**Picking a crystal by its Fermi velocity from crystals of four elements**

The task: among 12 crystals of four elements, find one with a Fermi velocity of 5.33 ×10⁵ m/s, within 0.20 ×10⁵ m/s. Each candidate takes a PW91 calculation in GPAW 26.7.0, run one after another. Earlier calculations give the mean nearest-neighbour distance of each candidate:

```
candidate,structure,mean nearest-neighbour distance (Å)
ZrSiGeC,R3m,2.1019
AgPdSnSb,P3m1,2.7786
NbSiGeC,R3m,2.0694
ZrHfCN,P3m1,2.3051
InAuPdSb,P3m1,2.7887
FeNiPdPt,Pmmm,2.6619
GaAuAsP,P3m1,2.4321
NiPdPtRu,Pmmm,2.7012
HfNbCN,P3m1,2.2384
FeNiAuPt,Pmmm,2.6822
CuAuSnBi,P3m1,2.7422
InAgAuSb,P3m1,2.8464
```

Earlier results show a rule for crystals of four elements: if the mean nearest-neighbour distance is larger, the Fermi velocity is mostly higher too. The choice follows this rule.

Starting with AgPdSnSb, we get a Fermi velocity of 8.15 ×10⁵ m/s. This lies above the target. A crystal with a smaller mean nearest-neighbour distance comes next, namely GaAuAsP (2.4321 Å), and the result is 5.33 ×10⁵ m/s. That is close enough to the target of 5.33 ×10⁵ m/s, so this crystal is the answer.